The question is at which biaxial strain in the (110) plane the mean nearest-neighbour distance of TiO2 (rutile) reaches 1.945 Å, within 0.002 Å. This can be answered with calculations using PBE in Quantum ESPRESSO 7.5. Only the following settings can be run: -1.2, 0, +1.2 and +2.4 %.

I started at 0 %, which gives 1.959 Å.
So far the result is too high, and because stretching a crystal usually moves its atoms apart, the search moves to -1.2 %. That run gives 1.946 Å.
That counts as a match for the target, and the search is finished after two runs.